The question is which biaxial strain in the (0001) plane brings the density of Ba2LaSbO6 (R-3) to 6.527 g/cm³, within 0.004 g/cm³. Each run uses rSCAN in VASP. Only the settings -1.5, -1, -0.5 and 0 % are available for runs.

The search starts at −1 % and gets 6.589 g/cm³. The current value is too high. As stretching a crystal usually lowers its density, the search steps to 0 % and obtains 6.529 g/cm³. That meets the target of 6.527 g/cm³ within tolerance. The search stops here, after two runs.